Biaxial strain in the (0001) plane as a means to set the density of PbSb2O6 (P-31m)

We determine, with LDA in CP2K, the biaxial strain in the (0001) plane at which PbSb2O6 (P-31m) attains a density of 7.22 g/cm³ to within 0.01 g/cm³. The accessible settings are restricted to -4.5, -3, -1.5 and 0 %.

We begin at -4.5 % and obtain 7.31 g/cm³. The result so far is too high. Given that stretching a crystal usually lowers its density, -1.5 % is run next and yields 7.13 g/cm³. Linear estimation puts the target at about -3.0 %. The nearest setting available is -3 %, giving 7.22 g/cm³. With this result within tolerance, the search for 7.22 g/cm³ ends.